Which of 11 crystals of space group Pm has an effective electron mass of 0.295 mₑ, within 0.020 mₑ? The effective electron mass is calculated for one candidate at a time with r2SCAN in VASP. Each crystal structure had been relaxed with PBE beforehand.

The candidates and their band gaps, as found in earlier calculations, are these:

```
candidate   band gap (eV)
Cd4Te2SeS           0.549
Al2AsP              1.663
Hf3Ge3N8            1.606
In8As3P5            0.473
CsRbP2H4O8          5.618
TaSbO5              1.546
AlIn5As4P2          0.432
TaNb2VO10           1.756
Cd3HgSeS3           0.839
Si2Ge3SnN8          2.505
HfSn2N4             0.977
```

Among crystals of space group Pm, a larger band gap has mostly gone with a larger effective electron mass in earlier results, and the search uses this.

For Al2AsP, calculated first, the result is 0.318 mₑ. The last value is too high. A smaller band gap points to Hf3Ge3N8, at 1.606 eV, which gives 0.294 mₑ. This result lies within the tolerance, which identifies the crystal being searched for.